Biaxial strain in the (110) plane as a means of setting the volume per atom of Ge (Ia-3)

At which biaxial strain in the (110) plane does the volume per atom of Ge (Ia-3) come to 20.684 Å³, within 0.070 Å³? This question is addressed by r2SCAN calculations performed with GPAW. Runs are available exclusively at -1.5, 0, +1.5 and +3 %, and no intermediate settings were examined.

The search begins at +1.5 %, where the value is 21.656 Å³. The result to date is too high. It is established that stretching a crystal usually gives it more volume, so the search continues with -1.5 %, for which a value of 20.720 Å³ is obtained. This value meets the target within the tolerance, and no further calculations are required.